### Searching crystals that contain platinum for a target formation energy

Here there are 11 crystals that contain platinum, and the goal is the one whose formation energy comes to −0.453 eV/atom, within 0.030 eV/atom. Each candidate is calculated separately with PBE, using SIESTA.

Earlier calculations provide the volume per atom for all of the candidates, collected in this table:

```
candidate       structure  volume per atom (Å³)
Pd4Pt2SiGe2            Pm                 15.44
TiAl8Pt3             C222                 17.03
ZrPtGe       half-Heusler                 19.96
Mg3Ga2Pt3            Pmm2                 16.54
LiFeNiPt             Pmmm                 12.52
Fe2Ni3Pt3            Pmm2                 13.19
Ni2Pt4Ge3            Amm2                 14.98
Cu5Pt                P2/m                 12.64
AlCuPt               Fmmm                 15.40
FeNiPtIr             P2/m                 13.56
BaSrAl2Pt2           Pmm2                 26.46
```

We lean on earlier results for crystals that contain platinum here, which show that those with a larger volume per atom mostly have a lower formation energy. Beginning with Cu5Pt, we get a formation energy of −0.072 eV/atom. The value lies above the target. A crystal with a larger volume per atom should help, so TiAl8Pt3 (17.03 Å³) is next, giving −0.459 eV/atom. So TiAl8Pt3 is our answer, at −0.459 eV/atom against a target of −0.453 eV/atom, found in two runs.